Finding the biaxial strain in the (0001) plane that gives ScGaN2 (R-3m) the wanted mean nearest-neighbour distance

I want to know at which biaxial strain in the (0001) plane the mean nearest-neighbour distance of ScGaN2 (R-3m) comes to 2.162 Å, within 0.001 Å. To find out, I run LDA calculations in SIESTA 5.4.2. I can only run the calculation at the following settings: -1, -0.5, 0, +0.5 and +1 %.

I start with a run at -0.5 % and obtain 2.146 Å. My result is too low at this point. Since stretching a crystal usually moves its atoms apart, the next setting should be +0.5 %. It gives 2.158 Å.

Fitting a straight line through the two latest runs, I estimate +0.83 %. At +1 %, the closest setting available, the value is 2.164 Å. The search ends without a match. +0.5 % and +1 % are neighbouring settings whose results bracket 2.162 Å, yet both miss the tolerance. I report +1 % as the closest, at 2.164 Å, and a linear interpolation puts the target near +0.83 %.

The following table gives all of these runs in the order in which I made them.

| strain (%) | mean nearest-neighbour distance (Å) |
|---|---|
| -0.5 | 2.146 |
| 0.5 | 2.158 |
| 1 | 2.164 |